## A search among crystals of three elements for a chosen bulk modulus

The question was which of 12 crystals of three elements had a bulk modulus of 77 GPa, within 7 GPa. The bulk modulus was calculated with SevenNet-l3i5 in SevenNet, one candidate at a time. Values of the volume per atom, known for each candidate from earlier work, are given in the table below.

\begin{tabular}{lrr}
\hline
candidate & structure & volume per atom (Å³) \\
\hline
Ga3InO6 & R3 & 10.8 \\
Cu2PtRh & R3m & 13.7 \\
BaTiO3 & R3m & 13.6 \\
ZnAlAu & half-Heusler & 18.9 \\
Zr2MoN3 & Immm & 11.8 \\
Ni2NCl & P4\_2 & 14.1 \\
FeAsO3 & R3m & 13.5 \\
HfTi2C3 & C2/m & 11.0 \\
ZrHf3N2 & Cc & 15.8 \\
Sn3Te2S & P-3m1 & 29.8 \\
Cu3AuSn4 & P2/m & 20.4 \\
TaNb2P3 & Amm2 & 16.0 \\
\hline
\end{tabular}

Earlier results for crystals of three elements had shown that those with a larger volume per atom mostly had a lower bulk modulus, and this guided the choice.

A first calculation, for Cu2PtRh, gave a bulk modulus of 195 GPa.

The result exceeded the target, and a candidate with a larger volume per atom was chosen, Cu3AuSn4 at 20.4 Å³. This gave 74 GPa.

With this, the crystal in question had been found, and the search concluded.